# Adjusting strain along [111] under uniaxial stress to reach a chosen volume per atom in ZrN (rock salt)

Using UPET 0.3.1 with PET-OMat-S, the search determines the strain along [111] under uniaxial stress at which the volume per atom of ZrN (rock salt) equals 12.18 Å³, within a tolerance of 0.01 Å³. No runs can be made between the listed settings, which are 0, +1, +2 and +3 %.

The initial run is made at 0 % and returns 12.13 Å³.
It is known that stretching a crystal usually gives it more volume. With the value so far too low, the workflow continues on the side this indicates and calculates +2 %, which yields 12.22 Å³.
Following a straight line through the previous two runs, the target should lie near +1.1 %. The nearest setting that can be used is +1 %, and it yields 12.18 Å³.
The result is within the tolerance, so the workflow accepts it and stops the search.